Using PET-OMat-S in UPET 0.3.1, runs on CdAs2O6 (P-31m) are made at several values of pressure until the maximum zone-centre phonon frequency without LO shift comes to 712.6 cm⁻¹, within 1.0 cm⁻¹. No settings other than 0, 1.5, 3 and 6 GPa could be computed in this series.

Starting at 0 GPa, the calculation yielded 704.6 cm⁻¹.

Because the first run was made at the extreme setting and its result was too low, the search can proceed in one direction only. The run at 3 GPa followed and gave 719.4 cm⁻¹.

According to a linear estimate based on the last two runs, the target lies at about 1.6 GPa. The nearest possible setting is 1.5 GPa, and it gave 712.0 cm⁻¹.

The result agrees with the target of 712.6 cm⁻¹ within the tolerance, so no further runs are needed. The search took three runs.